I looked for the pressure at which the volume per atom of Si5Sn2C (Cmm2) hits 19.605 Å³ (tolerance 0.040 Å³), using LDA in VASP. Runs are only available at 0, 1, 2, 3 and 4 GPa.

I started at 0 GPa and got 20.005 Å³. Since pressure lowers the volume per atom and the value so far is too high, 2 GPa is the next setting to try. It gives 19.582 Å³. That is within the tolerance, so the search stops here. For exactly 19.605 Å³, interpolation gives about 1.89 GPa.